### Finding the number of layers at which SnSe (Pnma) reaches a target band gap

We look for the number of layers at which SnSe (Pnma) has a band gap of 1.209 eV. A difference of 0.020 eV is allowed. The runs use HSE06@PBE in GPAW. The crystal structures were relaxed beforehand with rev-vdW-DF2. The choice is limited to 1, 2, 3 and 4 layers. A run at a setting in between is not possible.

We begin with 1 layer and obtain 1.454 eV. The first run already sat at an end of the range and came out too high. So the search can only move in one direction. We try 3 layers next. It gives 1.204 eV. The result lies within the tolerance of the target value. We stop.